The 8 candidates are crystals of two elements, and the aim is a transverse speed of sound of 1.25 km/s within 0.03 km/s. Calculations use EAM in LAMMPS 22 Jul 2025, one candidate per run.

Each candidate's mean atomic mass is known from the start. The values are as follows.

| candidate | mean atomic mass (u) |
|---|---|
| TaW (Cmmm) | 182 |
| Al2Cu (I4/mcm) | 39 |
| Fe3Co (Immm) | 57 |
| Ta5Co11 (P4mm) | 97 |
| Ta5W3 (P2/m) | 182 |
| ZrPt8 (I4/mmm) | 184 |
| Co3Cu (Cu3Au type) | 60 |
| Ti3Mo (Fm-3m) | 60 |

Among crystals of two elements, a higher mean atomic mass has mostly gone with a lower transverse speed of sound in earlier results. The choice is guided by this.

1. Ta5W3 is calculated first. Its transverse speed of sound comes out as 2.32 km/s.
2. Above target, so the next candidate has a higher mean atomic mass: ZrPt8 at 184 u, giving 1.26 km/s.

With this, a crystal matching the target of 1.25 km/s is identified. The search ends here.